This section determines, by PBE calculations in Quantum ESPRESSO, the biaxial strain in the (0001) plane that brings the volume per atom of Zr2Rh3Mo (R-3m) to 17.714 Å³ with a tolerance of 0.060 Å³. Only the settings -3, -1.5, 0, +1.5 and +3 % are available for these runs.

The first run, at 0 %, gives 17.037 Å³. The value so far is too low. Since stretching a crystal usually gives it more volume, the next setting lies on the side this indicates, and +3 % gives 17.676 Å³. The target is reached to within tolerance, and the search ends.